Biaxial strain in the (001) plane required for a target Fermi velocity of ZrCuHg2 (F-43m)

Calculations with r2SCAN in VASP 6.6.1 determine the biaxial strain in the (001) plane at which the Fermi velocity of ZrCuHg2 (F-43m) comes to 5.765 ×10⁵ m/s, within 0.030 ×10⁵ m/s. The choice of setting is restricted to 0, +1, +2 and +3 %.

A first run at 0 % yields 6.032 ×10⁵ m/s. The first run used an extreme setting and gave a value that is too high, which leaves settings on one side only. The next is +2 %, giving 5.816 ×10⁵ m/s.

Moving further in the same direction, a run at +3 % gives 5.670 ×10⁵ m/s. No setting meets the tolerance. The target 5.765 ×10⁵ m/s lies between the results for +2 % and +3 %, but neither is close enough. The nearest is +2 %, with 5.816 ×10⁵ m/s. Linear interpolation reaches the target at about +2.3 %.

Below, the same runs appear in the order in which they were carried out.

```
strain (%)  mean Fermi velocity (×10⁵ m/s)
0                                    6.032
2                                    5.816
3                                    5.670
```